Which of 9 crystals of space group P-62m has a density of 6.121 g/cm³, within 0.400 g/cm³? The density is calculated for one candidate at a time with LDA in GPAW. The table lists the known mean atomic mass of every candidate.

| candidate | mean atomic mass (u) |
|---|---|
| ScAgGe | 75.15 |
| Ti3Ir3Si2Ge | 94.34 |
| YMgGa | 60.98 |
| LiGaNi | 45.12 |
| MnPdSi | 63.15 |
| Zr3Ti3SiGe2 | 65.62 |
| K5SCl3 | 37.10 |
| Ta6Si2Ge | 134.94 |
| K5TeCl3 | 47.72 |

The choice is guided by earlier results for crystals of space group P-62m, in which the density is mostly higher where the mean atomic mass is higher. The first calculation, of Ti3Ir3Si2Ge, yields 10.973 g/cm³. The value is too high. YMgGa is calculated next, because its mean atomic mass of 60.98 u is lower. The result is 4.785 g/cm³. A straight line through the last two results puts the target at a mean atomic mass of about 68.18 u. Of those left, Zr3Ti3SiGe2 comes nearest (65.62 u) and gives 6.398 g/cm³. This crystal meets the criterion, and the search concludes after three runs.